Density of In2O3 (Ia-3) as a function of biaxial strain in the (001) plane

The aim is to find the biaxial strain in the (001) plane at which the density of In2O3 (Ia-3) reaches 7.14 g/cm³, within 0.01 g/cm³. This is determined by calculations with r2SCAN in VASP. Runs are restricted to the settings -3, -2, -1 and 0 %.

A first calculation at 0 % gives a value of 7.00 g/cm³. At this stage the result was too low. It is known that stretching a crystal usually lowers its density. Accordingly, the search moved to -1 %, where the calculated value was 7.07 g/cm³. A straight line through the last two runs reaches the target at about -2.0 %. The nearest available setting, -2 %, gives 7.14 g/cm³. This result lies within the tolerance, and the search ended.